### Worked example: choosing from films that contain gallium by surface energy

Worked exercise: from a list of 11 films that contain gallium, identify one with a surface energy of 1.597 J/m², give or take 0.080 J/m². The calculations use LDA in Quantum ESPRESSO and are done one by one. The table below gives the mean nearest-neighbour distance of each candidate, taken from earlier calculations.

```
candidate,crystal structure,film,mean nearest-neighbour distance (Å)
MnGa(110),P4/mmm,7.5 Å,2.53
ScGaN2(11-20),R-3m,4.6 Å,2.02
GaInO3(10-10),P6_3/mmc,8.6 Å,1.95
Ga3AsP2(100),I-4m2,7.7 Å,2.33
GaInAsN(11-20),P3m1,3.5 Å,2.05
GaInBi2(001),P-4m2,14.2 Å,2.95
MgGaInO4(11-20),R3m,5.0 Å,1.92
Al2Ga3P5(010),Cm,5.7 Å,2.32
GaIn2P3(100),Imm2,6.0 Å,2.39
GaAl3As4(11-20),R3m,8.0 Å,2.42
Ga3AlN4(010),Cm,4.7 Å,1.83
```

Previous results for films that contain gallium suggest that a larger mean nearest-neighbour distance generally accompanies a lower surface energy. The choice of candidate is guided by this.

1. The search opens with GaInAsN(11-20), which gives 0.098 J/m².
2. The target has not been reached, and so the next choice is Ga3AlN4(010), with a smaller mean nearest-neighbour distance (1.83 Å). This gives 2.317 J/m².
3. A linear estimate from the last two results points to a mean nearest-neighbour distance of roughly 1.90 Å. Among those not yet tried, MgGaInO4(11-20) lies nearest with 1.92 Å, and we obtain 1.447 J/m².

Taking the results so far together with the rule that has guided the search, the crystal we are looking for should have a mean nearest-neighbour distance between 1.83 Å and 1.92 Å. None of the candidates not yet tried falls within that range, so the search ends here. The closest result was that of MgGaInO4(11-20), at 1.447 J/m².